The question addressed here is which biaxial strain in the (010) plane yields a density of 7.29 g/cm³ for MgHf2O5 (Cmcm), within 0.01 g/cm³. It is answered by PBEsol calculations in VASP 6.6.1. Runs are possible at -1, -0.5, 0, +0.5 and +1 % only, and no other settings were considered.

The first calculation, at 0 %, gives 7.33 g/cm³. The last value was found to be too high. This points to the side of +0.5 %, because stretching a crystal usually lowers its density, and a value of 7.29 g/cm³ was obtained with that setting. The result therefore agrees with the target of 7.29 g/cm³ within the tolerance, so no further runs were made. In total, two runs were required.